Goal: find the strain along [001] under uniaxial stress at which LaLuO3 (Pnma) has a minimum direct gap of 4.074 eV, within 0.008 eV. We use PBEsol calculations in VASP. The data set covers 0, +1, +2 and +3 % and no other settings.

The search begins at 0 %, with a result of 4.157 eV. The first run used a setting at one end of the range. Its result was too high. Only settings on one side are left. The next run uses +1 % and gives 4.126 eV.

A linear estimate places the target at about +2.7 %. So the next run is at +3 %, which gives 4.051 eV. Drawing a straight line through the last two results puts the target near +2.4 %. The closest setting we can use is +2 %. The result is 4.089 eV. The results for +2 % and +3 % lie on either side of 4.074 eV. No setting lies between them. Neither result is within the tolerance. The best one is +2 %, which gives 4.089 eV. A straight line gives about +2.4 % for the target.